Which of 10 crystals of four elements reaches an effective electron mass of 0.891 mₑ, within 0.030 mₑ? To answer this, the effective electron mass is computed with rev-vdW-DF2 in VASP for one candidate at a time.

Earlier calculations already provide the minimum direct gap for every candidate, and these values are collected in the following table.

```
candidate           minimum direct gap (eV)
AlB3P2N2 (Cm)                         0.858
SrSnI2Br2 (R3m)                       2.170
K2TaNbO6 (R3m)                        1.950
Sc2BiIO4 (P4/mmm)                     2.269
Ga8Te2Se3S3 (Cm)                      0.693
CdMoTeO6 (P-42_1m)                    3.161
CdPbSeS (R3m)                         1.225
Al4B4PN7 (Pmm2)                       1.637
Mg2CdSn5Se8 (Pm)                      0.722
Mo4Te4Se3S (Cm)                       0.972
```

In earlier results for crystals of four elements, crystals whose minimum direct gap is larger mostly have an effective electron mass that is larger, which serves as a guide for the selection.

For Al4B4PN7, the first crystal calculated, the effective electron mass is 0.631 mₑ. Since the result lies below the target, a crystal with a larger minimum direct gap is taken next: SrSnI2Br2, at 2.170 eV, which gives 0.404 mₑ. Here the rule of thumb fails: SrSnI2Br2 moves the result away from the target, showing that the minimum direct gap alone does not determine it. The workflow continues with another candidate. With the last result too low, CdMoTeO6 is chosen next for its larger minimum direct gap of 3.161 eV. Its calculation gives 1.553 mₑ. This is too high, so the next candidate should have a smaller minimum direct gap. The choice is Sc2BiIO4, whose minimum direct gap is 2.269 eV, and it gives 0.872 mₑ. The result matches the target of 0.891 mₑ within the tolerance, so the search stops with this crystal.